Finding a crystal with the required mean nearest-neighbour distance among crystals that contain magnesium

We seek, among 11 crystals that contain magnesium, one with a mean nearest-neighbour distance of 2.414 Å (tolerance 0.020 Å). Candidates are calculated one by one with PBEsol in GPAW. Known values of mean atomic mass for the candidates:

| candidate | structure | mean atomic mass (u) |
|---|---|---|
| RbNaMg2F6 | P4/mmm | 27 |
| LiMgHBr2 | P2/m | 38 |
| Na2Mg2CS | P4mm | 23 |
| MgGeAsP | P-4 | 51 |
| Mg2GeH2O5 | Imm2 | 20 |
| MgZn2O3 | P-3m1 | 34 |
| MgScHC | P4/mmm | 21 |
| MgZnS2 | P3m1 | 38 |
| Li2MgTl | Heusler | 61 |
| Mg2TiB6 | Cmmm | 18 |
| Mg4Te2SeS | Pmm2 | 58 |

Earlier results suggest that, for crystals that contain magnesium, a higher mean atomic mass usually comes with a larger mean nearest-neighbour distance, so we choose accordingly. The first candidate is MgZnS2. Its mean nearest-neighbour distance comes out at 2.352 Å. Below target, so the next candidate has a higher mean atomic mass. This is MgGeAsP, at 51 u, giving 2.424 Å. This is the crystal we were looking for, so the search ends here.